**Sb2Te3 (R-3m) and the biaxial strain in the (0001) plane needed for a target volume per atom**

To find where the volume per atom of Sb2Te3 (R-3m) comes to 31.29 Å³, within 0.02 Å³, we vary the biaxial strain in the (0001) plane and calculate each setting with PBE+D3(BJ) in VASP. Each candidate setting must come from this list: -0.5, 0, +0.5 and +1 %.

The first run, at 0 %, gives 31.45 Å³.

So far the result is too high, and physics points the way: stretching a crystal usually gives it more volume. The search therefore tries -0.5 % and obtains 31.30 Å³. This one is within the tolerance, and the search finishes.